# Finding the biaxial strain in the (001) plane that gives Sc2GeTe2Se2 (I-4m2) a chosen minimum direct gap

For Sc2GeTe2Se2 (I-4m2), the biaxial strain in the (001) plane is varied until the minimum direct gap reaches 0.766 eV within 0.008 eV, with each run calculated by r2SCAN in GPAW. At settings other than -3.6, -2.4, -1.2 and 0 %, no runs could be done.

The search begins at -3.6 %, and the result there is 0.658 eV.
With the first run at the limit of the range and its value too low, only the settings on the far side were left to try. -1.2 % came next and gave 0.766 eV.
The difference from the target is within the tolerance, and the search was complete after two runs.